Goal: find, among 15 crystals of space group P6/mmm, a crystal with a density of 6.8 g/cm³, within 0.3 g/cm³. We run PBE in the unnamed code on one candidate at a time.

The table below gives the mean atomic mass for all candidates, known in advance.

```
candidate	mean atomic mass (u)
Ba2Ir3Si	146.6
SnBiO2	89.9
GeP5	37.9
Ga2InN3	49.4
Pt2As	155.0
TaAu2Mo2	153.4
SrTa2O2	96.3
K2Nb2O	56.0
RbTaAs2	104.1
CdTe	120.0
In2S	87.2
ScNb2O3	46.5
GeAs5	74.5
BiSb2O2	96.9
CuSn3	104.9
```

Looking at earlier results for crystals of space group P6/mmm, we see that a higher mean atomic mass usually comes with a higher density. That tells us where to look. Our first calculation is for TaAu2Mo2, and it gives 10.1 g/cm³. The value being too high, the search turns to CdTe, which has a lower mean atomic mass (120.0 u). Its calculated value is 7.0 g/cm³. This crystal fits, and the search ends after two runs.